### Screening crystals that contain sodium for a target minimum direct gap

One of 13 crystals that contain sodium is wanted with a minimum direct gap of 3.7 eV, within 0.1 eV. Candidates are calculated one at a time with PBEsol, using GPAW.

For every candidate, the mean nearest-neighbour distance is known from previous calculations, as the following table shows.

| candidate | mean nearest-neighbour distance (Å) |
|---|---|
| NaLiO (half-Heusler) | 2.2425 |
| NaInSe2 (R-3m) | 2.8194 |
| NaLiS2 (C2/m) | 2.3931 |
| Cs2NaBiF6 (P4/mmm) | 2.3908 |
| RbNaSeO4 (P-3m1) | 1.9344 |
| Na2CdSiS4 (I-42m) | 2.3335 |
| NaH (rock salt) | 2.3890 |
| NaLi5Bi2 (P3m1) | 2.8260 |
| NaNbO3 (R3m) | 2.0040 |
| Na3AsSe3 (R3c) | 2.6426 |
| Na2Ge2Se5 (Cmcm) | 2.4910 |
| NaSbS2 (C2/m) | 2.5964 |
| Na2Mg2CS (P4mm) | 2.4433 |

For crystals that contain sodium, previous calculations show that those with a larger mean nearest-neighbour distance usually have a smaller minimum direct gap, and the search makes use of this trend.

The calculation begins with Na2CdSiS4 and returns 2.4 eV.

The result falls short, which calls for a crystal with a smaller mean nearest-neighbour distance. The choice falls on NaNbO3, at 2.0040 Å, and the calculation gives 3.4 eV.

The value lies below the target. A smaller mean nearest-neighbour distance is needed, and RbNaSeO4, with 1.9344 Å, gives 3.7 eV.

The result sits close enough to the target to settle the matter, and the search ends with this crystal after three runs.